We look for the biaxial strain in the (0001) plane that gives SiC (R3m) an in-plane stress of -6.136 GPa, to within 0.600 GPa. Each run is an r2SCAN calculation in the unnamed code. Only a limited set of settings is available. It consists of -1, -0.5, +0.5 and +1 %.

At +0.5 %, the first run gives 3.056 GPa.

Here the result is too high. It is known that more stretching needs more tensile stress. Following this, we try -1 %. It yields -6.525 GPa. The result matches -6.136 GPa within the tolerance. We stop here.